Setting the volume per atom of ScTaO4 (P-4m2) by pressure

The task is to determine the pressure that brings the volume per atom of ScTaO4 (P-4m2) to 9.92 Å³ within 0.02 Å³. All runs use LDA in VASP. Only the settings 0, 2.5, 5, 7.5 and 10 GPa can be run.

A first calculation at 0 GPa returns 10.14 Å³.

Status: too high. Because pressure lowers the volume per atom, the search moves to 5 GPa, which yields 9.92 Å³. The target of 9.92 Å³ is met within tolerance, and the search stops here.